# A target minimum direct gap among crystals of two elements

Among 13 crystals of two elements, we look for one with a minimum direct gap of 3.080 eV ± 0.100 eV. Candidates are calculated one by one with PBEsol in GPAW 26.7.0. The geometries come from a prior relaxation with PBE.

The following table gives the mean atomic mass, already known, for each candidate.

```json
[
  {"candidate": "TiO2", "structure": "P2_1/c", "mean atomic mass (u)": 26.62},
  {"candidate": "AlF3", "structure": "Cmcm", "mean atomic mass (u)": 20.99},
  {"candidate": "Ta2O5", "structure": "Pmm2", "mean atomic mass (u)": 63.13},
  {"candidate": "CoP2", "structure": "P2_1/c", "mean atomic mass (u)": 40.29},
  {"candidate": "SiS2", "structure": "I-42d", "mean atomic mass (u)": 30.74},
  {"candidate": "NaSi", "structure": "I4_1/acd", "mean atomic mass (u)": 25.54},
  {"candidate": "SnS2", "structure": "Fd-3m", "mean atomic mass (u)": 60.94},
  {"candidate": "TiO2", "structure": "C222_1", "mean atomic mass (u)": 26.62},
  {"candidate": "TiO2", "structure": "P3_121", "mean atomic mass (u)": 26.62},
  {"candidate": "Si7Ge", "structure": "I-42m", "mean atomic mass (u)": 33.65},
  {"candidate": "WO3", "structure": "Cmcm", "mean atomic mass (u)": 57.96},
  {"candidate": "SnO2", "structure": "C222_1", "mean atomic mass (u)": 50.24},
  {"candidate": "HfC", "structure": "zinc blende", "mean atomic mass (u)": 95.25}
]
```

The choice follows a trend from earlier results for crystals of two elements: where the mean atomic mass is higher, the minimum direct gap is mostly smaller.

1. CoP2 is calculated first and gives 0.494 eV.
2. The result lies below the target. A crystal with a lower mean atomic mass comes next, AlF3 (20.99 u), and gives 7.429 eV.
3. A straight line through the two latest results reaches the target at a mean atomic mass near 33.09 u. Si7Ge has the closest mean atomic mass of the remaining crystals, 33.65 u, and yields 0.588 eV.
4. By a linear estimate, the target corresponds to a mean atomic mass of about 29.04 u. The next candidate is SiS2, nearest at 30.74 u, which gives 3.201 eV.

The search is complete without a hit. Its guiding rule, applied to the results, places the mean atomic mass of the wanted crystal between 30.74 u and 33.65 u. All untried candidates fall outside this window. The closest value, 3.201 eV, was found for SiS2.